### Finding the pressure that gives Al2Cu (I4/mcm) the wanted bulk modulus

What we want is the pressure at which Al2Cu (I4/mcm) has a bulk modulus of 112.3 GPa, give or take 1.0 GPa. To find it, we run PBEsol calculations in VASP. Here the choice is fixed in advance: a run is possible at 0, 1.5, 3 and 6 GPa and at no other setting.

Starting with 0 GPa, the result is 108.7 GPa. Because the first run used an extreme setting and undershot, every remaining candidate lies on the same side. Next up is 3 GPa, and it comes out at 121.6 GPa.

Drawing a straight line through these two points, the target falls at roughly 0.8 GPa. We go to 1.5 GPa, the closest setting we can use, and get 115.3 GPa. No available setting works. The target of 112.3 GPa lies between the results for 0 GPa and 1.5 GPa, two neighbouring settings, yet both miss the tolerance. Of the two, 1.5 GPa is closest with 115.3 GPa. Drawing a line between them, we would hit the target near 0.8 GPa.